# Locating a target maximum zone-centre phonon frequency without LO shift among crystals that contain molybdenum

Among 9 crystals that contain molybdenum, one with a maximum zone-centre phonon frequency without LO shift of 160 cm⁻¹ to within 20 cm⁻¹ is sought. Each candidate in turn is calculated with MACE-MPA-0 in MACE.

Previous calculations provide the mean nearest-neighbour distance for all candidates.

| candidate | structure | mean nearest-neighbour distance (Å) |
|---|---|---|
| TaCrMo2N4 | P3m1 | 2.1505 |
| Cr3Mo3CN5 | P3m1 | 2.0821 |
| ZrMoSiN | R3m | 2.2894 |
| WMoSi4 | Cmmm | 2.6106 |
| MoP2 | C2/m | 2.4107 |
| Ag4Mo | I4/m | 2.8924 |
| Pt2Mo | I4/mmm | 2.7381 |
| ZrMoCN | R3m | 2.2164 |
| Co3MoGe4 | R3 | 2.3945 |

For crystals that contain molybdenum, previous results indicate that the maximum zone-centre phonon frequency without LO shift is mostly lower where the mean nearest-neighbour distance is larger. The search uses this to select candidates. The first candidate is Co3MoGe4, whose maximum zone-centre phonon frequency without LO shift comes out as 269 cm⁻¹. Since the value is too high, WMoSi4 is chosen next for its larger mean nearest-neighbour distance of 2.6106 Å. It yields 394 cm⁻¹. The value for WMoSi4 departs from the target, which the rule of thumb did not predict. The mean nearest-neighbour distance is thus not all that counts, and the search proceeds. Since the value is too high, Ag4Mo is chosen next for its larger mean nearest-neighbour distance of 2.8924 Å. It yields 152 cm⁻¹. It is thus the crystal that was looked for.